# Choice of biaxial strain in the (0001) plane for a target in-plane stress in Sn3Se5S (R3)

Task: find the biaxial strain in the (0001) plane that brings the in-plane stress of Sn3Se5S (R3) to −1.85 GPa (tolerance 0.20 GPa). Method: PBE+D3(BJ), program: VASP. Runs can be carried out at -1.5, -0.75, +0.75 and +1.5 % and at no other setting.

First run: +1.5 %, result 1.60 GPa.

With the value too high, the next setting is chosen on the side indicated by physics: more stretching needs more tensile stress. This gives +0.75 %, with the result 0.83 GPa.

A line through the last two points meets the target at about −1.86 %. The run at −1.5 %, the nearest setting, yields −1.88 GPa.

The result lies within the tolerance, and the search stops here, after three runs.